**Finding the strain along [001] under uniaxial stress that gives TiO2 (Pbcn) the wanted effective hole mass**

Here's the question: at which strain along [001] under uniaxial stress does the effective hole mass of TiO2 (Pbcn) reach 1.47 mₑ, to within 0.01 mₑ? We answer it with LDA calculations in CP2K 2026.2. Here the choice is fixed in advance: a run is possible at -1, -0.5, 0, +0.5 and +1 % and at no other setting.

We start at -0.5 % and get 1.44 mₑ. Lower than we want. A single run can't show the direction, so we take +0.5 % next and get 1.39 mₑ. A linear estimate from the last two runs points to about -1.10 %. Taking the nearest available setting, -1 %, we get 1.47 mₑ. Here the result is inside the tolerance, and the search is done after three runs.